Which share of Sn replaced by Ti gives SnO2 (rutile) a density of 6.347 g/cm³, within 0.100 g/cm³? Calculations with r2SCAN in the unnamed code will tell us. The runs available to us cover 0, 25, 50, 75 and 100 %, and nothing in between.

Our first run is at 75 %, and it returns 4.984 g/cm³.

Lower than we want. A single run can't show the direction, so we take 25 % next and get 6.302 g/cm³.

Here the result is inside the tolerance, and the search is done after two runs.